This search looks for the pressure that gives CdSnO2 (P4mm) a volume per atom of 14.814 Å³, to within 0.100 Å³. Each run is a PBE+D3(BJ) calculation in Quantum ESPRESSO. Calculations are available only at 0, 1.5, 3, 4.5 and 6 GPa.

At 0 GPa, the first result is 16.992 Å³.

The result so far was too high. Since pressure lowers the volume per atom, the next run used 1.5 GPa. It gave 16.201 Å³.

A straight line through the last two runs reaches the target at about 4.1 GPa. The nearest available setting is 4.5 GPa. It gives 15.165 Å³.

By a linear estimate, the target lies at about 5.5 GPa. The run is made at 6 GPa, the nearest possible setting. It yields 14.772 Å³.

The result lies within the tolerance. No further runs were needed.